### Selecting a crystal from sheets that contain tellurium by its electron affinity

Which of 9 sheets that contain tellurium has an electron affinity of 3.524 eV, within 0.040 eV? To answer this, the electron affinity was calculated one candidate at a time using HSE06 in VASP. These calculations start from crystal structures which had been relaxed with r2SCAN+rVV10 beforehand.

The table below gives the band gap for each candidate, taken from earlier calculations.

| candidate | form | band gap (eV) |
|---|---|---|
| PbSb2Te4 | 2 layers | 0.75 |
| Ge4TeSe3 | 2 layers | 1.50 |
| Bi4Sb2Te8S | 2 layers | 0.87 |
| PbBi2Te4 | 2 layers | 1.08 |
| WTe2 | single layer | 1.46 |
| SnSb2Te4 | single layer | 0.86 |
| SnBiSbTe4 | 2 layers | 0.73 |
| GeBi2Te4 | 2 layers | 1.10 |
| Ge2TeSe | single layer | 1.27 |

For sheets that contain tellurium, earlier results indicate that a larger band gap usually goes together with a smaller electron affinity. This helped in deciding which candidate to try.

The first calculation was done for SnBiSbTe4, and the result is 4.328 eV. This is too high, so the next candidate should have a larger band gap: GeBi2Te4, with a band gap of 1.10 eV, which gives 4.143 eV. Because the last result is too high, Ge4TeSe3 was taken next, as its band gap of 1.50 eV is larger, and the calculation gives 3.375 eV. Drawing a straight line through the last two results, the target would be reached at a band gap of about 1.42 eV, so the nearest remaining candidate, WTe2 (1.46 eV), was calculated next and gives 3.549 eV. With a result of 3.549 eV, WTe2 meets the target of 3.524 eV, and the search was completed in four runs.